# Matching the formation energy of Al5GaAs6 (Pmm2) to a target by changing the share of As replaced by Sb

We search for the share of As replaced by Sb that brings the formation energy of Al5GaAs6 (Pmm2) to -0.20 eV/atom ± 0.02 eV/atom. All runs use PBE in VASP 6.6.1. Only the settings 0, 33.3, 66.7, 83.3 and 100 % can be used.

The first run, at 0 %, gives -0.46 eV/atom. The starting setting was at the edge of the range, and its value is too low. So the search can only move one way. Next is 66.7 %, with a result of -0.25 eV/atom. From a straight line through the last two points, the target lies at about 83 %. The run at 83.3 % gives -0.20 eV/atom. The result meets the target of -0.20 eV/atom within the tolerance. The search ends after three runs.